Using PBEsol in the unnamed code, we calculate the substitution energy of one candidate at a time, looking among 15 boron-doped crystals that contain carbon for one that gives 0.685 eV within 0.060 eV. The following table collects the change in volume per atom of each candidate from earlier calculations.

| candidate | crystal structure | defect | change in volume (%) |
|---|---|---|---|
| Ti3AlC | Pm-3m | B-doped, cell of 35 atoms | 0.9 |
| Ti7WC4 | R3m | B-doped, cell of 24 atoms | 1.2 |
| Pt2Si3Sn2C3 | P3m1 | B-doped, cell of 40 atoms | 0.3 |
| Mo2C | P-31m | B-doped, cell of 27 atoms | 0.6 |
| Si3C | Imm2 | B-doped, cell of 32 atoms | -2.8 |
| Nb6AlSiC4 | P-6m2 | B-doped, cell of 48 atoms | 0.3 |
| ScTaC2 | R-3m | B-doped, cell of 28 atoms | 0.8 |
| Ti2GaC | P6_3/mmc | B-doped, cell of 32 atoms | 0.9 |
| Si9C | R3m | B-doped, cell of 40 atoms | 0.3 |
| AgCSN | C2/c | B-doped, cell of 32 atoms | -1.6 |
| Y2CN2O2 | P6_3/mmc | B-doped, cell of 42 atoms | 0.3 |
| Zr2Hf2CN3 | R3m | B-doped, cell of 32 atoms | 1.2 |
| Si2GeSnC2 | Imm2 | B-doped, cell of 30 atoms | -1.3 |
| Hf2Ta3NbC6 | Pm | B-doped, cell of 24 atoms | 0.7 |
| Ge2SnC3 | Cc | B-doped, cell of 36 atoms | 0.9 |

Earlier results for boron-doped crystals that contain carbon show that those with a larger change in volume per atom mostly have a higher substitution energy. We can use this to guide our choice.

The first candidate is B-doped AgCSN, and its substitution energy comes out as 0.436 eV. To bring the value up toward the target, we try B-doped Si2GeSnC2, with a larger change in volume per atom of -1.3 %. The result is 0.630 eV. This crystal matches the target closely enough, and the search is complete.